The hunt through crystals that contain oxygen for a given net spin moment per atom

Which of 9 crystals that contain oxygen has a net spin moment per atom of 0.636 μB, within 0.020 μB? To find out, the net spin moment per atom is calculated with optB88-vdW in SIESTA, one candidate at a time. The atomic positions and cell shapes were taken from PBEsol relaxations done beforehand. Each candidate's density of states near the Fermi level has been calculated before. The values are as follows.

| candidate | structure | DOS within 0.2 eV of the Fermi level (states/eV per atom) |
|---|---|---|
| NbRuO4 | Cmmm | 0.662 |
| MnNiPd2O4 | P2/m | 0.462 |
| SrLaFe2O6 | P4/mmm | 0.310 |
| VRuBi2O6 | P4/mmm | 0.607 |
| TiTaO4 | Cmmm | 0.524 |
| SrRu2PbO6 | I-42m | 0.591 |
| NaLaRu2O6 | P4/mmm | 0.692 |
| Ba2CoHgO4 | P4/mmm | 0.363 |
| La2MnSiO6 | P4/mmm | 0.218 |

Earlier results for crystals that contain oxygen show that those with a higher density of states near the Fermi level mostly have a smaller net spin moment per atom. This guides the choice of the next candidate.

First up is SrRu2PbO6, which gives 0.275 μB.

The value falls short, which calls for a lower density of states near the Fermi level. Next comes SrLaFe2O6, with 0.310 states/eV per atom, and it yields 0.627 μB.

That is close enough to the target to end the search, after two runs, with this crystal.